Task: find the biaxial strain in the (0001) plane at which the mean nearest-neighbour distance of TiSe2 (CdI2 type) reached 2.5446 Å, within 0.0007 Å. Calculations were run with PBE+D3(BJ) in GPAW. Only the settings -1, -0.5, 0, +0.5 and +1 % were available for runs.

The series began at 0 %, with a result of 2.5411 Å. Result too low. Because stretching a crystal usually moves its atoms apart, the search moved to +0.5 %, which returned 2.5444 Å. The search ended here, since the result was inside the tolerance. Total: two runs.